## Finding a formation energy match among crystals of three elements

This search looks for a crystal among 12 crystals of three elements whose formation energy comes to −2.786 eV/atom, to within 0.100 eV/atom. Each is calculated in turn with PBE in ABINIT.

For each candidate, mean nearest-neighbour distance is already known from earlier calculations:

| candidate | structure | mean nearest-neighbour distance (Å) |
|---|---|---|
| MnPtAs | half-Heusler | 2.605 |
| ZrMoN2 | P4/mmm | 2.231 |
| Ba2HfTe4 | I4/mmm | 2.999 |
| ZrHf4C5 | I4/mmm | 2.322 |
| TaAlO4 | I-4m2 | 1.948 |
| KZnF3 | cubic perovskite | 2.232 |
| Al5BN6 | R3 | 1.770 |
| Ta2AlB6 | R-3m | 1.963 |
| ZrTiO4 | I4_1/amd | 1.861 |
| GaInP2 | P3m1 | 2.438 |
| Li4GeS4 | Cmcm | 2.319 |
| HfVO4 | I-4m2 | 1.967 |

Guide for the selection: in earlier results for crystals of three elements, mean nearest-neighbour distances and formation energies mostly rise together. First candidate: KZnF3. Formation energy: −2.585 eV/atom. The result is above target, so ZrMoN2, with a smaller mean nearest-neighbour distance of 2.231 Å, is next. It gives −0.892 eV/atom. ZrMoN2 breaks the rule of thumb. Other factors besides mean nearest-neighbour distance matter here. Result too high. Next candidate ZrTiO4, mean nearest-neighbour distance 1.861 Å, smaller than before. Result −3.155 eV/atom. Straight-line estimate for mean nearest-neighbour distance: 1.921 Å. Of the remaining crystals, TaAlO4 (1.948 Å) comes closest. Result −2.864 eV/atom. This crystal is the one the search was looking for.